## A search among crystals that contain phosphorus for a wanted value of transverse speed of sound

The question is which of 13 crystals that contain phosphorus has a transverse speed of sound of 2.41 km/s, within 0.08 km/s. The transverse speed of sound was calculated for one candidate at a time, with MACE-MPA-0 in MACE 0.3.16.

For guidance, the table gives the known mean atomic mass of every candidate.

| candidate | mean atomic mass (u) |
|---|---|
| Ta2Nb2AsP3 (Pm) | 89.4 |
| AlSb3As2P2 (Pmm2) | 75.5 |
| B5Sb2AsP2 (R3m) | 43.4 |
| AlGa3In4P8 (P3m1) | 59.0 |
| AlP (zinc blende) | 29.0 |
| SrCd2P2 (P-3m1) | 74.9 |
| WPO5 (P4/nmm) | 42.1 |
| KSrNbPO6 (F-43m) | 34.7 |
| YAl3P3N (Cm) | 34.6 |
| Al5SbP4 (I-4) | 38.1 |
| AlP (wurtzite) | 29.0 |
| Al3Ga2InP6 (Pm) | 43.4 |
| LaB5P (P4mm) | 32.0 |

For crystals that contain phosphorus, previous results indicate that the mean atomic mass and the transverse speed of sound tend to move in opposite directions: where the mean atomic mass is higher, the transverse speed of sound is mostly lower. This informs the order of candidates.

The calculation for KSrNbPO6, the first candidate, gives 4.24 km/s. That is too high, so the next candidate should have a higher mean atomic mass: SrCd2P2, at 74.9 u. It gave 2.40 km/s. This crystal is therefore the one that was sought.